At what biaxial strain in the (100) plane does the density of W3Mo2 (Fmmm) reach 16.05 g/cm³, to within 0.03 g/cm³? We answer this with calculations using PET-OMAD-S in UPET. It should be borne in mind that the computations are limited to -3.6, -2.4, -1.2 and 0 %.

A first calculation at 0 % yields 15.86 g/cm³. As the current value is too low and stretching a crystal usually lowers its density, the search moves to −1.2 %. This gives 16.06 g/cm³. This is within the tolerance, so the search stops here. Interpolated between the runs, the setting for exactly 16.05 g/cm³ comes out at about −1.14 %.